Finding the biaxial strain in the (001) plane at which ScCu2 (I4/mmm) reaches a target Fermi velocity

At what biaxial strain in the (001) plane does ScCu2 (I4/mmm) reach a Fermi velocity of 5.027 ×10⁵ m/s, within 0.008 ×10⁵ m/s? Calculations with PBE in Elk can answer that, as follows. Runs can be set up at -1.6, -0.8, 0, +0.8 and +1.6 %, but not at any setting other than these.

The first run, at 0 %, gives 4.962 ×10⁵ m/s. The result falls short of the target, but one point gives no direction. A run at +1.6 % gives 5.045 ×10⁵ m/s. Going between 0 % and +1.6 %, where the target must lie, the run at +0.8 % gives 5.006 ×10⁵ m/s. The search ends without a match. Settings +0.8 % and +1.6 % are neighbours, and their results bracket 5.027 ×10⁵ m/s, yet both fall outside the tolerance. Of the two, +1.6 % comes closest at 5.045 ×10⁵ m/s. Interpolating linearly between them puts the target at roughly +1.23 %.